**Searching crystals that contain nitrogen for a chosen effective electron mass**

This search goes through 13 crystals that contain nitrogen to find one with an effective electron mass of 0.19 mₑ, within 0.02 mₑ. The effective electron mass is calculated with PBE+D3(BJ) in VASP, one candidate at a time. One detail to keep in mind is that the crystal structures were relaxed with PBEsol before these calculations were made. The table below collects the band gap for all candidates, known from earlier calculations.

\begin{tabular}{lrr}
\hline
candidate & structure & band gap (eV) \\
\hline
Ge2SnN4 & Pm & 1.2 \\
Al2GaInN4 & P-42m & 1.9 \\
CsCSN & Pnma & 4.3 \\
BaLi4N2 & I4\_1/amd & 0.8 \\
AlGaInN3 & Cm & 1.3 \\
SiGe5N8 & I-4 & 2.1 \\
AlBN2 & Pmc2\_1 & 4.0 \\
Al6GaBN8 & F-43m & 3.2 \\
Al4N3F3 & C2 & 3.0 \\
Mg2SiSnN4 & I-4 & 2.2 \\
Si3Ge3N8 & C2 & 2.9 \\
AlBPN & Pmc2\_1 & 0.7 \\
CaLi4N2 & I4\_1/amd & 1.4 \\
\hline
\end{tabular}

Earlier results for crystals that contain nitrogen show that those with a larger band gap mostly have a larger effective electron mass. We can use this to guide the choice. The first candidate is SiGe5N8, and its effective electron mass comes out as 0.25 mₑ. Because the result is too high, we choose Al2GaInN4, whose band gap of 1.9 eV is smaller. Its result is 0.21 mₑ. This crystal matches the target, which ends the search after two runs.